Tuning the density of H11C16N3 (P-1) through the pressure

Which pressure brings the density of H11C16N3 (P-1) to 1.564 g/cm³, give or take 0.010 g/cm³? The answer comes from HSE06+D3 calculations in VASP. At present, the runs are limited to 0, 1, 2, 3 and 4 GPa.

Starting at 4 GPa gives a value of 1.677 g/cm³. The value so far is too high. Since pressure raises the density, the next run uses 2 GPa, which gives 1.568 g/cm³. That result is close enough to 1.564 g/cm³, and the search stops after two runs.